There are 10 crystals of space group P3 that contain oxygen to choose from. We want one whose lattice parameter a is 5.197 Å, to within 0.010 Å. The lattice parameter a is calculated for each candidate in turn, with CP2K at the PBE level. Each candidate comes with a known mean atomic mass, shown here.

| candidate | mean atomic mass (u) |
|---|---|
| TiSi2CO8 | 20.3 |
| Si2GeCO8 | 22.4 |
| SiGe2SnO8 | 35.0 |
| Si2SnCO8 | 26.2 |
| WSi2GeO8 | 36.7 |
| BaLi2MgAsPO8 | 29.2 |
| SiGe3O8 | 31.2 |
| ZrSiGe2O8 | 32.7 |
| Si2GeSnO8 | 31.3 |
| WSiGe2O8 | 40.4 |

Among crystals of space group P3 that contain oxygen, a higher mean atomic mass mostly goes with a larger lattice parameter a. This comes from earlier results. It helps us pick the next candidate.

The first candidate is TiSi2CO8. Its lattice parameter a comes out as 5.018 Å. The result is below the target. The next candidate should have a higher mean atomic mass. We take Si2SnCO8, whose mean atomic mass is 26.2 u, and get 4.935 Å. The result for Si2SnCO8 moved away from the target, against the rule of thumb. So the mean atomic mass is not all that matters. Since the value is too low, we look for a higher mean atomic mass. SiGe2SnO8 has 35.0 u. It gives 5.271 Å. A straight line through the last two points hits the target near a mean atomic mass of 33.1 u. The best remaining match is ZrSiGe2O8, at 32.7 u. Its result is 5.341 Å. ZrSiGe2O8 went the wrong way. The mean atomic mass alone does not decide the outcome. Since the value is too high, we look for a lower mean atomic mass. BaLi2MgAsPO8 has 29.2 u. It gives 5.200 Å. This is the crystal the search was after. It took five runs to find it.